At which biaxial strain in the (001) plane does the mean nearest-neighbour distance of Ti4Ni3PtSi4 (Pm) come to 2.4218 Å, within 0.0020 Å? We determine this with r2SCAN in the unnamed plane-wave code. The available settings are -2.4, -1.2, 0, +1.2 and +2.4 %, and no others.

We start at 0 % and obtain 2.4043 Å.
The value so far is too low. Since stretching a crystal usually moves its atoms apart, the next run moves to +2.4 %, which gives 2.4215 Å.
This is close enough to the target of 2.4218 Å, which ends the search after two runs.